## Screening crystals that contain germanium for a target formation energy

The question addressed is which of 11 crystals that contain germanium reaches a formation energy of −0.61 eV/atom, within 0.10 eV/atom. The formation energy is obtained candidate by candidate from PBEsol calculations in CP2K 2026.2. Values of the volume per atom from earlier calculations are listed below for all candidates.

| candidate | structure | volume per atom (Å³) |
|---|---|---|
| LaRhGe3 | I4mm | 20.107 |
| SiGe | Pm | 21.911 |
| TiSiGe2N4O2 | P1 | 14.168 |
| CoPd3Si2Ge2 | P4mm | 14.228 |
| MoSiGe | Cmmm | 14.358 |
| Sr4GeSnO8 | C2/m | 14.242 |
| Ta4Ge3C | P-43m | 21.055 |
| ZrGeO4 | C2/m | 13.210 |
| CoNi3GePb | P3m1 | 13.736 |
| HfGeO4 | I4_1/amd | 11.583 |
| WMoSi2Ge2 | Cmm2 | 14.367 |

Among crystals that contain germanium, a larger volume per atom has in earlier results mostly gone with a higher formation energy, and the selection is guided accordingly.

TiSiGe2N4O2 is calculated first. Its formation energy is −1.13 eV/atom. As the result falls short of the target, the next candidate should have a larger volume per atom. WMoSi2Ge2, at 14.367 Å³, is chosen and yields −0.27 eV/atom. This is too high, so a crystal with a smaller volume per atom is taken next. The choice is CoPd3Si2Ge2, with a volume per atom of 14.228 Å³, and it gives −0.38 eV/atom. No untried candidate has a volume per atom between 14.168 Å³ and 14.228 Å³, which is the range indicated by the results so far and by the rule guiding the search. The search is therefore closed after three runs. The closest result was −0.38 eV/atom, for CoPd3Si2Ge2.